An effective electron mass of 0.384 mₑ, within 0.030 mₑ, was sought among 14 crystals that contain aluminium by calculating one candidate at a time with SCAN in VASP 6.6.1. Before the present calculations, all structures had been relaxed using PBEsol.

The candidates are listed below together with their band gap, as determined in earlier calculations.

| candidate | band gap (eV) |
|---|---|
| YAlGaBiO6 (R3) | 3.247 |
| YAlO3 (cubic perovskite) | 3.414 |
| Al2CS (P3m1) | 2.006 |
| Al2AsP (R3m) | 1.683 |
| ScAlO3 (R-3) | 5.121 |
| Y2ScAlN4 (R3m) | 0.622 |
| ScAlGaInO6 (Cm) | 3.437 |
| ScAl2In3N6 (Cm) | 1.566 |
| Zn3AlGaN4 (Cc) | 1.101 |
| ScAl5N6 (P3m1) | 3.428 |
| Al2GaN3 (P3m1) | 3.372 |
| AlBPN (Pmc2_1) | 0.981 |
| Zn6AlGa2BN8 (P1) | 1.008 |
| AlGaIn2S6 (P-6m2) | 0.801 |

The selection was guided by earlier results for crystals that contain aluminium, in which a larger band gap is mostly accompanied by a larger effective electron mass.

The first candidate is YAlGaBiO6, whose effective electron mass was calculated as 0.472 mₑ.

The target having been exceeded, Al2CS was chosen for its smaller band gap of 2.006 eV. Its calculation gave 0.387 mₑ.

The result matches the target of 0.384 mₑ, and the search among the crystals was ended.